The share of Si replaced by Ti at which the mean nearest-neighbour distance of SiO2 (P3_221) equals 1.808 Å, to within 0.009 Å, is found by calculations in VASP with PBEsol. Only the following settings are available for calculation: 0, 33.3, 66.7 and 100 %.

First run: 0 %, result 1.621 Å. The first run used a setting at one end of the range, and its value was too low. Only settings on one side remain, so the next run uses 66.7 %. It gives 1.707 Å.

Right direction, too short a step. The next run, at 100 %, gives 1.808 Å. This meets the target 1.808 Å within the tolerance. The search ends, having taken three runs.